**Searching crystals of space group P-3m1 that contain chlorine for a crystal with a chosen volume per atom**

This search aims to find which of 13 crystals of space group P-3m1 that contain chlorine reaches a volume per atom of 19.600 Å³, to within 0.300 Å³. The calculations use PBEsol in GPAW, one crystal after another. Each candidate comes with a known mean atomic mass, collected in the table below.

```
candidate	mean atomic mass (u)
Cs2NaCl3	66
Cs2InCuCl6	66
Ca2NCl	32
In2CuCl3	67
RbAgCl2	66
CsAgCl2	78
SrHfCl2	84
Rb2CuSbCl6	57
Sc3Si2Cl	38
In2AuCl3	89
Na2CuCl3	36
KAgCl2	54
Na2InCl3	45
```

The choice is guided by a trend seen in earlier results for crystals of space group P-3m1 that contain chlorine: those with a higher mean atomic mass mostly have a larger volume per atom as well.

The first candidate is RbAgCl2, and its volume per atom comes out at 26.154 Å³. Since the value is above the target, the search moves to a crystal with a lower mean atomic mass, namely Na2CuCl3 (36 u), which gives 19.463 Å³. The result sits close enough to the target to settle the matter, and the search ends with this crystal after two runs.